We have 11 crystals of space group Cm and want one with an effective electron mass of 0.233 mₑ, give or take 0.030 mₑ. The effective electron mass is obtained from PBEsol calculations in SIESTA, for one candidate after another. From earlier calculations, the candidates have these values of band gap:

```
candidate      band gap (eV)
Mg2CdHgTe4               1.1
AlGaIn3As2P3             0.7
Mg3Zn2CdO6               1.4
MnCdSeS                  1.1
K4AgAuSbP                1.0
AlGaInN3                 1.3
Sr2ZrHfO6                3.5
Mg3ZnCd2Se3S3            1.7
Li3TaNb2O9               2.5
ScAl7N8                  3.9
Al3GaTe2S4               1.8
```

The choice is guided by what earlier results show for crystals of space group Cm, namely that a larger band gap mostly comes with a larger effective electron mass. We calculate Mg2CdHgTe4 first and obtain 0.100 mₑ. The result lies below the target. We therefore move to Mg3Zn2CdO6, with a larger band gap of 1.4 eV, and obtain 0.240 mₑ. That matches 0.233 mₑ within the tolerance, so this crystal is the one sought, found after two runs.